Searching among crystals of four elements for a wanted Young's modulus

Which of 16 crystals of four elements has a Young's modulus of 182.06 GPa, within 8.00 GPa? We calculate the Young's modulus with MACE-MPA-0 in MACE, one candidate at a time.

Here is the volume per atom for each candidate, as found in earlier calculations.

| candidate | structure | volume per atom (Å³) |
|---|---|---|
| Al3In2Sb4As | Imm2 | 30.855 |
| Hf12CoAgBi4 | P-62m | 21.873 |
| Ni5Pd2IrSi8 | Cm | 13.112 |
| Zr2Hf4NbN7 | C2/m | 11.784 |
| TiCrMoN3 | P3m1 | 9.406 |
| AlIn5Ag6O12 | P-31m | 14.732 |
| In2SiGeO7 | C2/m | 12.949 |
| Zn3FeNi3Ge | P4mm | 12.651 |
| FeNi9PdPt | P4mm | 11.854 |
| Ba2Na3SrP3 | Amm2 | 27.608 |
| Ba2HfRuO6 | Fm-3m | 14.091 |
| Al2FeCo4Mo | R-3m | 12.080 |
| Mg3Cd3SeS5 | P31m | 25.358 |
| GaInCdTe4 | P222 | 35.661 |
| HfVSn2S8 | C2/m | 22.623 |
| TiMo2SnS8 | C2/m | 20.628 |

For crystals of four elements, earlier results suggest that a larger volume per atom usually goes with a lower Young's modulus. This helps us decide which candidate to try.

We start with AlIn5Ag6O12. The calculation gives 98.09 GPa. Too low. The next candidate should have a smaller volume per atom, so we take TiCrMoN3, at 9.406 Å³, and get 181.33 GPa. We are now close enough to the target of 182.06 GPa, and this crystal is the one we wanted.